I looked for the biaxial strain in the (0001) plane at which the mean nearest-neighbour distance of Si3Ge2Sn (P3m1) comes to 2.3813 Å, within 0.0006 Å, using LDA in CP2K 2026.2. Runs are possible only at -0.5, 0, +0.5 and +1 %.

I started at 0 %, which gives 2.3827 Å. The value so far is too high. Since stretching a crystal usually moves its atoms apart, the next run was -0.5 %, which gave 2.3796 Å. The search ends without a setting inside the tolerance. -0.5 % and 0 % are neighbours, and 2.3813 Å falls between their results, yet both miss it. 0 % comes closest with 2.3827 Å. Interpolating linearly between the two gives about -0.23 % for 2.3813 Å.